Using PET-OMat-S in UPET 0.3.1, I searched for the thickness of a film with (10-10) faces at which CrMo3N4 (P-3m1) has a mean nearest-neighbour distance of 2.0761 Å, within 0.0020 Å. Calculations are possible at 4.9, 7.4, 9.8 and 12.3 Å only, and at no other setting.

At 12.3 Å, the first run gives 2.0920 Å. My first run used a setting at one end of the range, and its value came out too high. That leaves only the settings on one side, so I ran 9.8 Å next. It gives 2.0832 Å.

The last step went the right way but not far enough, so I ran 4.9 Å, further on. It gives 2.0504 Å. Since the target falls between the results at 4.9 Å and 9.8 Å, the next run was at 7.4 Å, between the two. The result is 2.0751 Å. That result lies close enough to the target of 2.0761 Å, and the search stops after four runs.